Going through crystals of two elements to hit a chosen shear modulus

We're looking among 8 crystals of two elements for one with a shear modulus of 17 GPa, to within 1 GPa. We work through them one by one, using PET-MAD-S 1.6+D3(BJ) in UPET. Let's start from what we have: the mean nearest-neighbour distance of every candidate, known from earlier calculations.

```
candidate    structure  mean nearest-neighbour distance (Å)
SiSe2        CdI2 type                                2.459
Sb2Te3            Pnma                                2.872
MgCl2             R-3m                                2.497
CaF2          fluorite                                2.352
GeC             P6_3mc                                1.971
InSb          wurtzite                                2.815
CdTe            P6_222                                2.851
HgS        zinc blende                                2.556
```

So to pick the next candidate, we lean on what earlier results show for crystals of two elements: those with a larger mean nearest-neighbour distance mostly have a lower shear modulus.

1. The first candidate is Sb2Te3, which gives 9 GPa.
2. This is too low. A crystal with a smaller mean nearest-neighbour distance is next. This is InSb, with a mean nearest-neighbour distance of 2.815 Å. It gives 20 GPa.
3. The linear estimate from the last two results says mean nearest-neighbour distance should be about 2.831 Å. We take CdTe, with 2.851 Å, the closest left, and get 17 GPa.

This one meets the target of 17 GPa within the tolerance, which makes it the crystal we were after.